# The maximum zone-centre phonon frequency without LO shift of crystals of space group Cm that contain arsenic: a search for a target value

We search among 10 crystals of space group Cm that contain arsenic for one whose maximum zone-centre phonon frequency without LO shift equals 315.3 cm⁻¹ to within 10.0 cm⁻¹. Each candidate is calculated in turn, using MACE-MPA-0 in MACE 0.3.16.

Earlier calculations give the bulk modulus of each candidate, and these values are listed in the table below.

| candidate | bulk modulus (GPa) |
|---|---|
| AlGaIn4As6 | 56.2 |
| Ga6Sb5As | 49.1 |
| Ga5As3P2 | 72.6 |
| Ga3SbAsP | 61.4 |
| B6Sb5As | 118.2 |
| Al4As2PN | 89.2 |
| Al6Sb5As | 54.8 |
| In6AsP5 | 53.2 |
| Al5Sb2As2P | 68.3 |
| In6Sb5As | 41.7 |

Among crystals of space group Cm that contain arsenic, a higher bulk modulus has mostly gone together with a higher maximum zone-centre phonon frequency without LO shift in earlier results, and the search uses this to decide which candidate to try. The first candidate is Al6Sb5As, and its maximum zone-centre phonon frequency without LO shift comes out as 304.1 cm⁻¹. Being below the target, the result points toward a higher bulk modulus, so we calculate AlGaIn4As6 (56.2 GPa) and find 314.0 cm⁻¹. With that, the search is over, since this crystal matches the target within the tolerance after two runs.